Using GPAW 26.7.0 with PBE, the ionisation energy was computed candidate by candidate to find which of 8 films that contain lead comes to 6.84 eV within 0.04 eV. The geometries used here come from an earlier relaxation with r2SCAN. From earlier calculations, the band gap is already known for every candidate. These values are collected below.

| candidate | crystal structure | film | band gap (eV) |
|---|---|---|---|
| SnPbO3(110) | Cmcm | 12.4 Å | 1.70 |
| PbSe(110) | rock salt | 13.2 Å | 0.92 |
| Pb2SeS(11-20) | R-3m | 8.6 Å | 1.21 |
| PbS(11-20) | P6_3mc | 8.2 Å | 1.12 |
| SnPbTeSe(100) | P4/nmm | 4.4 Å | 1.09 |
| MgPbS2(010) | Pmmn | 11.4 Å | 1.59 |
| SnPb2Te2Se(100) | Imm2 | 8.9 Å | 0.54 |
| PbSbAsO6(11-20) | P312 | 7.8 Å | 2.56 |

Among films that contain lead, a larger band gap has mostly gone with a higher ionisation energy in earlier results, and the choice of candidates follows this trend.

1. For PbS(11-20), the first candidate, the result is 4.60 eV.
2. Since the value falls short, a candidate with a larger band gap comes next. That is PbSbAsO6(11-20) (2.56 eV), which gives 6.84 eV.

Because this result lies within the tolerance, this crystal is the one sought, identified after two runs.